Using r2SCAN in VASP, we looked for the biaxial strain in the (001) plane at which the volume per atom of Pb2SeS (C2/m) equals 29.1 Å³ to within 0.1 Å³. Runs are only possible at the following settings: 0, +1, +2 and +3 %.

The first run, at 0 %, gives 28.0 Å³. Our current value is too low. Physics points the way here: stretching a crystal usually gives it more volume. Following that, we moved to +1 % and obtained 28.4 Å³. The linear estimate from the last two runs is about +2.8 %. The closest setting we can use is +3 %, which yields 29.1 Å³. This lies within the tolerance of the target, so the search ends here, after three runs.

Taken together, the calculations above make up the following sequence of runs.

| strain (%) | volume per atom (Å³) |
|---|---|
| 0 | 28.0 |
| 1 | 28.4 |
| 3 | 29.1 |